At which strain along a shortest lattice vector under uniaxial stress does the minimum direct gap of Bi2Sb3AsTe5Se4 (single layer) reach 0.677 eV, within 0.010 eV? We answer this with LDA calculations in the unnamed code. The setting must come from the list -2.4, -1.2, 0, +1.2 and +2.4 %, as these are the only values at which a run is possible.

We start the search at -2.4 %, which gives 0.869 eV.

With the first run at the outermost setting and its value too high, all remaining settings lie on a single side. The calculation therefore continues with -1.2 %, which yields 0.798 eV.

A linear estimate from the last two runs places the target near +0.8 %. We run at +1.2 %, the closest available setting, and obtain 0.704 eV.

From a linear estimate through the last two points, the target lies at about +1.9 %. At +2.4 %, the closest available setting, the calculation gives 0.653 eV.

Both +1.2 % and +2.4 %, two adjacent settings, miss the tolerance, although their results enclose the target 0.677 eV. The best available choice is +2.4 %, with 0.653 eV. Linear interpolation between the two results gives about +1.8 % as the point where the target lies.